Our task is to find the share of Rh replaced by Pt at which Ni2Rh3Ru (C2/m) has a lattice parameter c of 4.5747 Å, within 0.0020 Å. We shall do this by running SevenNet-0 calculations in SevenNet 0.13.0. We are limited to a fixed set of settings here, namely 0, 33.3, 66.7 and 100 %, so no other values can be chosen.

A first run at 100 % returns 4.6320 Å. Our first run sat at one end of the range of settings, and the value it gave was too high. The only way forward is towards the other end, so we try 66.7 % next and obtain 4.6104 Å. Using a linear estimate based on the last two runs, the target should lie at about 12 %. We try 0 %, the nearest available setting, which gives 4.5737 Å. That is close enough to the target of 4.5747 Å, and we can stop.

The runs discussed above are collected in the table below, in the order in which they were carried out.

| share replaced (%) | c (Å) |
|---|---|
| 100 | 4.6320 |
| 66.7 | 4.6104 |
| 0 | 4.5737 |